At which biaxial strain in the (100) plane does the density of Zr2SiGeO8 (I-4) reach 5.684 g/cm³, within 0.010 g/cm³? Calculations with PET-OMat-S+D3(BJ) in UPET answer this. Only the values -2, -1, 0, +1 and +2 % can be sampled in the calculations.

At 0 %, the first run gives 5.554 g/cm³. The value is too low at this point. We moved to -1 %, since stretching a crystal usually lowers its density. The new value is 5.618 g/cm³.

A linear estimate from the last two runs puts the target near -2.0 %. The closest setting is -2 %. It gives 5.685 g/cm³. The value is within the tolerance. No further runs are needed. The search took three runs.